Reaching a target mean nearest-neighbour distance in CrMoSi2 (P2_1) by varying the biaxial strain in the (100) plane

This study searches for the biaxial strain in the (100) plane that brings the mean nearest-neighbour distance of CrMoSi2 (P2_1) to 2.371 Å, to within 0.001 Å, using r2SCAN calculations in VASP. Runs can be performed at -1.6, -0.8, 0, +0.8 and +1.6 %, and at no settings in between.

The first run, at -1.6 %, gives 2.350 Å. At this point the result is too low. It is known that stretching a crystal usually moves its atoms apart. This points the search toward -0.8 %, where the value is 2.356 Å. The last step brought the value closer but not far enough, so +0.8 % is tried next, with a result of 2.371 Å. This is within the tolerance of the target, so the search ends here.